# Tuning the effective hole mass of Li2TaNbS6 (R3) through the biaxial strain in the (0001) plane

For Li2TaNbS6 (R3), the biaxial strain in the (0001) plane is varied until the effective hole mass reaches 0.778 mₑ within 0.010 mₑ. Each run is a PBE calculation in SIESTA 5.4.2. Results are available for -2, -1, 0, +1 and +2 %, and nowhere in between.

Starting at 0 % gives a value of 0.731 mₑ. This is too low, and one run does not show which way to go, so a second run follows at +2 %. It gives 0.846 mₑ. The last two runs, joined by a straight line, point to about +0.8 %. The nearest setting available is +1 %, and it gives 0.782 mₑ. This is within the tolerance, so the search ends here.